Target maximum zone-centre phonon frequency without LO shift among crystals that contain strontium

Target: a maximum zone-centre phonon frequency without LO shift of 444 cm⁻¹, within 60 cm⁻¹, among 11 crystals that contain strontium. Each candidate is calculated in turn with PET-OMat-S in UPET 0.3.1.

Each candidate's mean nearest-neighbour distance, as obtained in earlier calculations, is given in the table.

| candidate | structure | mean nearest-neighbour distance (Å) |
|---|---|---|
| Sr3ReH7 | P6_3/mmc | 2.043 |
| Sr2Cd5Pt5 | P-6m2 | 2.884 |
| Sr2CaMoO6 | Fm-3m | 2.159 |
| Sr2MnSnO6 | P4/mmm | 2.121 |
| BaSrIn4As4 | P-3m1 | 2.859 |
| Sr2NbInS6 | Pmm2 | 2.538 |
| SrCaRu2O6 | Fm-3m | 2.135 |
| SrAsH | R3m | 1.969 |
| SrZn3Ga | I4mm | 2.750 |
| SrZrPI | R3m | 2.836 |
| BaSrMn2O6 | P-6m2 | 2.112 |

In crystals that contain strontium, earlier results link a larger mean nearest-neighbour distance mostly to a lower maximum zone-centre phonon frequency without LO shift. This trend guides which candidate comes next.

SrCaRu2O6 comes first and gives 705 cm⁻¹. The value is above the target. A candidate with a larger mean nearest-neighbour distance, Sr2CaMoO6 at 2.159 Å, gives 805 cm⁻¹. The rule of thumb fails for Sr2CaMoO6, whose result moved away from the target. So the mean nearest-neighbour distance alone does not determine the outcome. The search continues. Since the value exceeds the target, Sr2NbInS6 follows, with a larger mean nearest-neighbour distance (2.538 Å) and a result of 418 cm⁻¹. Sr2NbInS6 gives 418 cm⁻¹ and so meets the target, after three runs.